We are looking for a crystal with a minimum direct gap of 0.793 eV, within 0.100 eV, among 11 crystals that contain germanium. The minimum direct gap of each candidate is calculated with PBEsol in VASP 6.6.1, one by one. The mean nearest-neighbour distance of every candidate is known from previous calculations. Here they are:

```
candidate            mean nearest-neighbour distance (Å)
Si3Ge2SnN8 (C2)                                   1.7719
Hf3GeO8 (Amm2)                                    1.9528
Mg2ZrGeO6 (Pmm2)                                  1.8990
Ca2GeO4 (I4/mmm)                                  1.9819
ScInSiGeO7 (P1)                                   1.7586
LaYSiGeO7 (P1)                                    1.7965
Ba4GeTe4Se (R3m)                                  3.3026
Hf4PdPt3Ge4 (P-43m)                               2.6302
Cd2SiGeO6 (R-3)                                   1.9062
MgGeP2 (Pna2_1)                                   2.3688
KSrGeO3F (P-6m2)                                  2.0274
```

Past results for crystals that contain germanium point the way, since a larger mean nearest-neighbour distance in these crystals has mostly come with a smaller minimum direct gap.

First up is Hf3GeO8, and its minimum direct gap is 2.542 eV.

That is too high, so the next pick has a larger mean nearest-neighbour distance: MgGeP2, at 2.3688 Å. It gives 1.543 eV.

A linear estimate from the last two results points to a mean nearest-neighbour distance near 2.6811 Å. Of those still untested, Hf4PdPt3Ge4 is closest at 2.6302 Å, and it comes out at 0.913 eV.

The result is above the target, so we turn to a crystal with a larger mean nearest-neighbour distance, namely Ba4GeTe4Se (3.3026 Å), which gives 0.735 eV.

This is the crystal we were looking for.